Finding the share of Sb replaced by As that gives GaAlSb2 (Cm) a chosen volume per atom

Goal: a volume per atom of 26.620 Å³ for GaAlSb2 (Cm), within 0.300 Å³, by choosing the share of Sb replaced by As. Method: PBE, run in GPAW. Runs are available only at 0, 25, 50, 75 and 100 %.

The first run, at 75 %, gives 25.213 Å³. This value is too low. One run does not show which way to go. So a second run is made at 50 %, and it gives 26.699 Å³. This meets the target within the tolerance. The search took two runs. Interpolation gives about 51.3 % as the setting for exactly 26.620 Å³.